Question: what biaxial strain in the (001) plane gives Cu5Ag3 (P2/m) a volume per atom of 13.852 Å³, within 0.020 Å³? The runs below use r2SCAN as implemented in VASP. Runs are available at -1.5, 0, +1.5 and +3 % and at no other settings.

Starting at 0 %, I get 13.806 Å³. So far the result is too low. Because stretching a crystal usually gives it more volume, the next run used +3 %. It gives 13.959 Å³. A linear estimate from the two latest runs gives about +0.9 %. The closest setting I can use is +1.5 %. It gives 13.924 Å³. I stop here without a hit. The target, 13.852 Å³, falls between the results for the adjacent settings 0 % and +1.5 %, and neither result is close enough. I record 0 % as the closest, with 13.806 Å³, and a linear estimate of about +0.6 % for the point where 13.852 Å³ would be reached.